Matching a target band gap among crystals that contain indium

Which of 10 crystals that contain indium has a band gap of 0.759 eV, within 0.100 eV? The band gap is calculated with G0W0@PBEsol in VASP, one candidate at a time. All structures used here come from an earlier relaxation with r2SCAN.

Each candidate's mean atomic mass is known beforehand:

| candidate | mean atomic mass (u) |
|---|---|
| CsInS2 (I4/mcm) | 78.0 |
| AlIn3P4 (P-43m) | 61.9 |
| Al2GaInSb4 (P-42m) | 90.7 |
| Sc3InO6 (Pm) | 34.6 |
| InAu (CsCl type) | 155.9 |
| InHO2 (Pmn2_1) | 37.0 |
| MgHfIn2O6 (P-3m1) | 52.8 |
| ScIn3O6 (R3) | 48.5 |
| AlGaIn2AsP3 (Amm2) | 61.8 |
| Na3InF6 (Fm-3m) | 29.8 |

For crystals that contain indium, earlier results suggest that mean atomic mass and band gap move in opposite directions: a higher mean atomic mass usually means a smaller band gap. This is how the candidates are chosen. First calculated: AlGaIn2AsP3, giving 1.350 eV. Since the value lies above the target, we take AlIn3P4, whose mean atomic mass is higher at 61.9 u. Its result is 1.730 eV. AlIn3P4 does not follow the rule of thumb: its result is further from the target. Other factors besides mean atomic mass play a part, so we go on. Since the value lies above the target, we take CsInS2, whose mean atomic mass is higher at 78.0 u. Its result is 3.439 eV. The result for CsInS2 moved away from the target, against the rule of thumb. So mean atomic mass alone does not settle it, and the search goes on. Since the value lies above the target, we take Al2GaInSb4, whose mean atomic mass is higher at 90.7 u. Its result is 0.772 eV. The result is within the tolerance. This is the crystal we were searching for.